Search over the biaxial strain in the (001) plane for WMoTe4 (P2_1/m), target mean nearest-neighbour distance 2.7329 Å, tolerance 0.0005 Å. Method PBE+D3(BJ), program unnamed. Only the following settings are open for runs: -1.6, -0.8, 0, +0.8 and +1.6 %.

Starting at 0 %, the result is 2.7379 Å.

With the value too high, -1.6 % is taken next, since stretching a crystal usually moves its atoms apart. Obtained: 2.7327 Å.

That meets the target 2.7329 Å within tolerance. Search stopped after two runs.